A search among crystals of space group R-3c for a prescribed volume per atom

Among 11 crystals of space group R-3c, a crystal is sought whose volume per atom equals 28.317 Å³ to within 0.500 Å³. Candidates are calculated one after the other with CHGNet 0.3.0 in the chgnet package.

The following table gives the mean atomic mass of every candidate, which is known in advance.

| candidate | mean atomic mass (u) |
|---|---|
| CdCO3 | 34 |
| InF3 | 43 |
| Al2Te3 | 87 |
| Al2S3 | 30 |
| Ga2O3 | 37 |
| TiBO3 | 21 |
| TeO3 | 44 |
| Ca3TiCoO6 | 29 |
| LiNO3 | 14 |
| Al2O3 | 20 |
| Al2Se3 | 58 |

The choice is guided by earlier results for crystals of space group R-3c, in which those with a higher mean atomic mass mostly also have a larger volume per atom.

1. The first candidate is Ga2O3, whose volume per atom comes out as 10.031 Å³.
2. This is too low, so a crystal with a higher mean atomic mass is taken next: Al2Te3, whose mean atomic mass is 87 u. It gives 27.973 Å³.

The search is complete, since this crystal meets the target, 28.317 Å³.